Target mean nearest-neighbour distance of Ga2In2AsN3 (Pm): scan over strain along [100] under uniaxial stress

At which strain along [100] under uniaxial stress does the mean nearest-neighbour distance of Ga2In2AsN3 (Pm) come to 2.061 Å, within 0.001 Å? Runs with PET-OMAD-S in UPET were made to find out. Only the settings -1.5, -0.75, 0, +0.75 and +1.5 % were available for the runs.

The first run, at 0 %, gave 2.055 Å. So far the value had been too low. It is known that stretching a crystal usually moves its atoms apart. On that basis +1.5 % was chosen next, and it gave 2.061 Å. With this the target was reached within the tolerance. The search took two runs in total.